Finding a crystal with a given density of states near the Fermi level among crystals of space group Immm

The question was which of 10 crystals of space group Immm reaches a density of states near the Fermi level of 0.452 states/eV per atom within 0.010 states/eV per atom, and we answered it by calculating one candidate at a time with LDA in FLEUR. We took structures that had already been relaxed with PBE. The candidates and their known mean atomic mass are as follows.

| candidate | mean atomic mass (u) |
|---|---|
| TiTaSi2 | 71.25 |
| CoPd2Si6 | 48.92 |
| Co2NiSi6 | 38.34 |
| Al2Ga | 41.23 |
| Al2Pb | 87.05 |
| Al2Sn | 57.56 |
| CoNi2Si6 | 38.31 |
| CoPt2Si6 | 68.62 |
| Al2CuAg2 | 66.65 |
| Ta3Mo2C5 | 79.48 |

In earlier results for crystals of space group Immm, the density of states near the Fermi level was mostly higher where the mean atomic mass was higher. The search uses this as a guide.

The first candidate is Al2Pb, whose density of states near the Fermi level comes out as 0.486 states/eV per atom. Since the result is too high, we chose Ta3Mo2C5, whose mean atomic mass is lower at 79.48 u, and obtained 0.454 states/eV per atom. This lies within the tolerance around the target of 0.452 states/eV per atom, so this crystal is the one sought, found after two runs.